This section searches for the number of layers that brings the ionisation energy of ZrS2 (CdI2 type) to 6.94 eV, within 0.01 eV. All runs use HSE06@PBE in GPAW. The calculations use crystal structures that we relax beforehand with PBE+D3(BJ). Only the settings 1, 2, 3 and 4 layers are open to us for calculations.

We begin with a run at 3 layers, which gives 6.90 eV.
We are below the target but cannot yet tell which way to go, so we run at 1 layer as well. This gives 6.94 eV.
Since the value is within the tolerance, the search ends.